The question is at which biaxial strain in the (0001) plane the strain normal to the plane of In4Sb2PN (R3m) reaches 0.85 %, within 0.20 %. Calculations with r2SCAN in VASP 6.6.1 provide the answer. Only the settings -3, -1.5, +1.5 and +3 % can be examined, as the runs are restricted to these values.

Starting at +1.5 %, the calculation gives -0.94 %.

Because a crystal that is stretched in a plane usually gets thinner across it, a result that is too low points to the side of the range where -3 % lies, and the run at that setting gave 2.05 %.

From the last two runs, a linear estimate puts the target at roughly -1.2 %. The closest setting that can be used is -1.5 %, where the value is 0.99 %.

This lies within the tolerance, and the search ended there.